Out of 8 films with (010) faces, we want the one with an ionisation energy of 7.6 eV, give or take 0.1 eV. Each candidate gets its own PBE run in Quantum ESPRESSO 7.5. Each candidate has a known band gap from earlier calculations. They are listed below.

| candidate | crystal structure | film | band gap (eV) |
|---|---|---|---|
| Zn3HgS4(010) | Cm | 5.9 Å | 2.06 |
| Sc2AlN3(010) | Immm | 4.5 Å | 1.13 |
| AlBN2(010) | Cm | 5.4 Å | 2.13 |
| AlAgTeSe(010) | Cc | 8.8 Å | 1.59 |
| AgBiS(010) | Pnma | 4.4 Å | 0.48 |
| NaLiCl2O8(010) | Amm2 | 10.2 Å | 5.42 |
| Al2GaAs2P(010) | Cm | 6.0 Å | 0.40 |
| ZnCdO2(010) | Cm | 3.4 Å | 1.44 |

In films with (010) faces, earlier results link the two. A larger band gap mostly means a higher ionisation energy. We let that steer the choice. First candidate: AlAgTeSe(010). Result: 5.4 eV. Below target. Next is NaLiCl2O8(010), whose band gap is larger, at 5.42 eV. We get 7.6 eV. So this is the crystal we were looking for.